The task is to find the biaxial strain in the (11-20) plane that brings the basal-plane lattice thermal conductivity at 300 K of AlN (wurtzite) to 335.4 W/(m K), within 1.0 W/(m K). Each run is a PBEsol calculation in VASP 6.6.1. Runs are available only at -2.25, -1.5, -0.75 and 0 %.

First run: at 0 %, the result is 326.6 W/(m K). The first run used an extreme setting. Its value is too low. Only settings on one side remain. The next run uses -0.75 %. It gives 335.5 W/(m K). This meets the target within the tolerance. The search took two runs.